Screening crystals that contain selenium by formation energy

Goal: find which of 11 crystals that contain selenium has a formation energy of −1.105 eV/atom, within 0.040 eV/atom. We calculate the formation energy one candidate at a time with PET-OMAD-S in UPET 0.3.1. Known mean atomic mass values for the candidates:

| candidate | mean atomic mass (u) |
|---|---|
| AlAgSeS (P-4) | 61 |
| Hg4TeSe3 (P-43m) | 146 |
| Sn4Pb4TeSe3S4 (I4/mmm) | 112 |
| ZnCd3Te2Se2 (Cmm2) | 102 |
| ZnBeSe2 (Pmn2_1) | 58 |
| Cd5TeSe4 (I-4m2) | 101 |
| Zn6Te2SeS3 (P3m1) | 69 |
| CuSe2 (Pnnm) | 74 |
| Mg4PbSe2S3 (I4mm) | 56 |
| Cd4TeSe2S (P3m1) | 96 |
| Pb7SeS6 (C2/m) | 123 |

Earlier work on crystals that contain selenium suggests a rule of thumb: where the mean atomic mass is higher, the formation energy is mostly higher too. We follow it here.

Starting with Zn6Te2SeS3: −0.599 eV/atom. Since the value exceeds the target, the next candidate is Mg4PbSe2S3, whose mean atomic mass is lower at 56 u. Its result is −1.159 eV/atom. A straight line through the last two results puts the target at a mean atomic mass of about 57 u. Of those left, ZnBeSe2 (58 u) is closest, and it gives −0.726 eV/atom. After three runs, the search ends without a suitable crystal. By the guiding rule and what we've computed, its mean atomic mass should lie between 56 u and 58 u. No untried candidate does. The best we got was −1.159 eV/atom, for Mg4PbSe2S3.